## On the biaxial strain in the (001) plane at which Ta (bcc) attains a set Fermi velocity

Sought: the biaxial strain in the (001) plane at which the Fermi velocity of Ta (bcc) reaches 6.075 ×10⁵ m/s, within 0.006 ×10⁵ m/s. This is answered by calculations with PBE in FLEUR. The crystal structures had been relaxed with a different method, PBEsol, before these calculations. Runs are restricted to the settings -1, -0.5, 0, +0.5 and +1 %.

The first run is made at −1 %. Result: 6.145 ×10⁵ m/s. An extreme setting was used first and produced a result above the target. Only one side of the range is left to search. 0 % gave 6.111 ×10⁵ m/s. The last two runs, joined by a straight line, point to about +1.06 %. At +1 %, the nearest available, 6.029 ×10⁵ m/s is obtained. A straight line through the last two runs reaches the target at about +0.44 %. The nearest available setting, +0.5 %, gives 6.076 ×10⁵ m/s. The target is reached within the tolerance, and the search is stopped.